This search looked for a crystal among 8 films with (110) faces whose electron affinity came to 2.7 eV within 0.1 eV, calculating each candidate in turn with PBE+D3(BJ) in SIESTA. The following table gives the band gap of the candidates, as found in earlier calculations.

```
candidate	crystal structure	film	band gap (eV)
InP(110)	zinc blende	8.3 Å	1.38
CaGeN2(110)	I-42d	5.7 Å	1.59
AlP(110)	zinc blende	5.8 Å	0.43
Li2O(110)	antifluorite	11.5 Å	3.79
KNa2Cl3(110)	–	8 Å, Na at the surface	3.51
KCl(110)	–	8 Å, K at the surface	4.54
Ba2AgSb(110)	Heusler	14.8 Å	0.21
Rb2KCl3(110)	–	8 Å, Rb at the surface	4.69
```

Among films with (110) faces, a larger band gap had mostly gone with a smaller electron affinity in earlier results, and the candidates were chosen accordingly.

1. Rb2KCl3(110) was calculated first and gave 0.3 eV.
2. This was too low, so a crystal with a smaller band gap came next: CaGeN2(110), with 1.59 eV. It gave 2.5 eV.
3. Following a straight line through the two latest results, the target lay at a band gap of about 1.31 eV. InP(110), at 1.38 eV, was the nearest of those left and gave 3.7 eV.

The search was stopped at this point. Judged by the results and by the rule behind the search, the crystal sought should have had a band gap from 1.38 eV to 1.59 eV. None of the untried candidates lay within these bounds. The closest value recorded, 2.5 eV, belonged to CaGeN2(110).